Task: among 12 point defects in crystals that contain tin, find one with a maximum gap near the Fermi level of 0.884 eV to within 0.070 eV. Candidates are calculated one after another with PBE in VASP. Below is the distance to the site's neighbours per candidate, as found in earlier calculations.

| candidate | crystal structure | defect | mean distance to neighbours (Å) |
|---|---|---|---|
| SnPb2S3 | P-3m1 | Bi-doped, cell of 24 atoms | 2.91 |
| SiGeSnN4 | Pm | Al-doped, cell of 28 atoms | 1.84 |
| ZrTiSn2O6 | R3m | Hf-doped, cell of 40 atoms | 2.00 |
| Si3SnO8 | C2/m | 4.17% N | 1.91 |
| GeSn2Te2S | P3m1 | Sb-doped, cell of 24 atoms | 3.03 |
| MgSn2O3 | P2_1/m | Au-doped, cell of 24 atoms | 2.16 |
| Zn2SiSnO6 | R3 | Al-doped, cell of 40 atoms | 2.00 |
| SnSiO4 | P2_1 | N-doped, cell of 24 atoms | 1.78 |
| SnO2 | Cmmm | 12.5% P, −2.4% biaxial strain in the (110) plane | 2.27 |
| SnC | wurtzite | Ga-doped, −0.75% biaxial strain in the (0001) plane, cell of 36 atoms | 2.09 |
| Mg2GeSnN4 | Pc | 6.25% C | 2.15 |
| TiGe2SnO6 | R3m | Nb-doped, cell of 40 atoms | 2.03 |

Earlier results for point defects in crystals that contain tin show that those with a larger distance to the site's neighbours mostly have a smaller maximum gap near the Fermi level, which helps pick the next candidate.

1. Starting with Au-doped MgSn2O3: 0.416 eV.
2. Too low, so we chose Si3SnO8 with 4.17% N, with a smaller distance to the site's neighbours of 1.91 Å. It gives 1.714 eV.
3. Going by a linear estimate, the target sits at a distance to the site's neighbours of about 2.07 Å. We ran Ga-doped SnC (2.09 Å), the closest left, and got 0.862 eV.

This one fits 0.884 eV within the tolerance, so the search ends here after three runs.